The task is to identify which of 8 crystals of 5 elements has a band gap within 0.100 eV of 3.206 eV, calculating the band gap with mBJ in VASP for one candidate at a time. The structures had been relaxed with LDA before these calculations.

The mean atomic mass of each candidate, known beforehand, is listed here.

| candidate | structure | mean atomic mass (u) |
|---|---|---|
| NaLiTaNbO6 | R3 | 40 |
| Ba2ScGaO4F2 | I4/mmm | 49 |
| Ca2MgCdSi4O12 | C2 | 26 |
| Sn2Pb2Te2SeS | P4/mmm | 127 |
| K2Li8TaNbO10 | P1 | 26 |
| LiTaNbAgO6 | R3 | 48 |
| SrHfTiPbO6 | I-4 | 62 |
| Zn2AlGa2InO8 | Pm | 39 |

For crystals of 5 elements, earlier results indicate that the band gap is mostly smaller where the mean atomic mass is higher. The choice of candidates follows this trend.

1. We start with K2Li8TaNbO10: 5.054 eV.
2. To bring the value down, SrHfTiPbO6 is chosen for its higher mean atomic mass of 62 u. It yields 3.200 eV.

This crystal fits the requirement within the tolerance, which completes the search after two runs.